### Tuning the band gap of CdF2 (fluorite) through the share of Cd replaced by Ba

Our aim is to find the share of Cd replaced by Ba at which CdF2 (fluorite) has a band gap of 8.932 eV, within 0.200 eV. To this end we carry out a series of HSE06@PBE calculations in GPAW. Before these calculations were made, the crystal structures had been relaxed with a different method, PBEsol. Here the choice is limited: a run can be performed at 0, 25, 50, 75 and 100 %, and at no other setting.

Our first run is made at 25 % and returns 5.440 eV.

The value is below the target, but from one run alone we cannot tell in which direction to go. A second run at 75 % gives 6.780 eV.

That step moved the right way yet fell short, so the next run is at 100 %, further along, and it yields 8.949 eV.

This meets the target of 8.932 eV within the tolerance, which brings the search to an end.